Ca2AsCl (P3m1): biaxial strain in the (0001) plane needed for a given minimum direct gap

At which biaxial strain in the (0001) plane does Ca2AsCl (P3m1) have a minimum direct gap of 1.681 eV? Tolerance 0.020 eV. Runs use PBEsol in VASP 6.6.1. Settings are limited to -1.5, 0, +1.5 and +3 %. Other values cannot be run.

At 0 % the value is 1.715 eV.

Too high. Probe at +1.5 % to find the direction. It gives 1.786 eV.

Direction was wrong. Other side, -1.5 %, gives 1.626 eV.

None of the settings gives a result within the tolerance. The target, 1.681 eV, lies between the results of the neighbours -1.5 % and 0 %. 0 % is nearest, with 1.715 eV. A straight line between them gives about -0.6 % at the target.